Calculations with the unnamed code at the r2SCAN level are applied to 12 crystals of space group I4/mmm, one at a time, to find a crystal whose phonon-limited resistivity at 300 K is 2.5 μΩ cm within 0.5 μΩ cm.

The Fermi velocity of each candidate is known from earlier calculations and is listed in the following table.

```
candidate  mean Fermi velocity (×10⁵ m/s)
InCuPd2                              10.7
Ni2Si                                 6.1
AuPt3                                 3.2
Ti2Cu                                 3.6
TiW2                                  4.3
V2W                                   4.3
Pt2Rh                                 3.7
Cu3Ag                                11.5
Ag3Pt                                10.1
NbW2                                  8.4
InAu3                                12.1
ScAu2                                 6.0
```

Earlier results for crystals of space group I4/mmm point to a common trend: where the Fermi velocity is higher, the phonon-limited resistivity at 300 K is mostly lower. This relation guided the choice of candidates.

1. The first calculation, for AuPt3, returns 15.0 μΩ cm.
2. Because the last value is too high, Ag3Pt is chosen next for its higher Fermi velocity of 10.1 ×10⁵ m/s, yielding 2.6 μΩ cm.

As this result meets the target within the tolerance, this crystal is the one being looked for, and the search was complete after two runs.